To identify a crystal with a formation energy of −2.42 eV/atom (tolerance 0.05 eV/atom) among 9 crystals that contain lithium, PBE calculations were run in VASP for one candidate at a time.

Earlier calculations had given the volume per atom of every candidate. These values are collected in the following table.

\begin{tabular}{lr}
\hline
candidate & volume per atom (Å³) \\
\hline
Li4Zn3CdP4 (P-43m) & 16.66 \\
Li2MgBi (P4/mmm) & 21.16 \\
LiAgSO4 (P6\_3) & 13.45 \\
Li2CuS2 (I-4) & 16.83 \\
LiPb (Fd-3m) & 25.75 \\
LiZr2InNi (Cmmm) & 18.54 \\
Li4AgF5 (I4/mmm) & 11.09 \\
Li2NiAs2 (Cmcm) & 16.83 \\
Li3MnGe4 (P-1) & 16.51 \\
\hline
\end{tabular}

For crystals that contain lithium, previous results indicated that a larger volume per atom was mostly accompanied by a higher formation energy. This trend was used to choose the next candidate.

A first calculation for Li2CuS2 yielded a formation energy of −0.77 eV/atom.

The result was too high, so a crystal with a smaller volume per atom was chosen next: Li4AgF5, with a volume per atom of 11.09 Å³. It gave −2.45 eV/atom.

With this result, the crystal that was looked for had been found.